This record follows a search for the biaxial strain in the (0001) plane that brings the strain normal to the plane of MoN (P6_3mc) to -0.556 %, within 0.100 %. All runs used PBE in Quantum ESPRESSO. Results can be looked up for the settings -2, -1, +1 and +2 %, but not for any intermediate setting.

At -2 %, the first run gives 1.224 %. At this point the result is too high. It is known that a crystal that is stretched in a plane usually gets thinner across it. The search therefore continues with -1 %, and the value becomes 0.591 %.

A linear estimate from the last two runs puts the target near +0.8 %. We use the closest available setting, +1 %, and get -0.588 %. Since this is within the tolerance, the search is complete.